### Crystals with the rock-salt structure that contain bismuth and their mean nearest-neighbour distances: finding the one we needed

We had 11 crystals with the rock-salt structure that contain bismuth and wanted one with a mean nearest-neighbour distance of 3.182 Å, give or take 0.007 Å. Each candidate took its own PBE calculation in VASP, one after the other.

We already had the mean atomic mass for each candidate, as the table below shows.

```
candidate	mean atomic mass (u)
BiTe	168
BiSe	144
TbBi	184
YBi	149
ScBi	127
BiSb	165
SnBi	164
DyBi	186
ErBi	188
GaBi	139
GdBi	183
```

The choice was guided by earlier results for crystals with the rock-salt structure that contain bismuth, where those with a higher mean atomic mass mostly also had a larger mean nearest-neighbour distance.

We picked DyBi to start with, and it came out at 3.201 Å.

Since the result was above the target, we moved to a lower mean atomic mass and took GdBi (183 u), which gave 3.201 Å.

With the result above the target, we chose BiTe, which had a lower mean atomic mass at 168 u, and got 3.252 Å.

Against the rule, BiTe ended up further from the target, a reminder that mean atomic mass was not everything. We carried on. To bring the value down, the next pick had a lower mean atomic mass. It was YBi, whose mean atomic mass was 149 u, and the result was 3.165 Å.

The value was too low. Next came SnBi, a crystal with a higher mean atomic mass (164 u), and it gave 3.185 Å.

That result met the target, and we were done after five runs.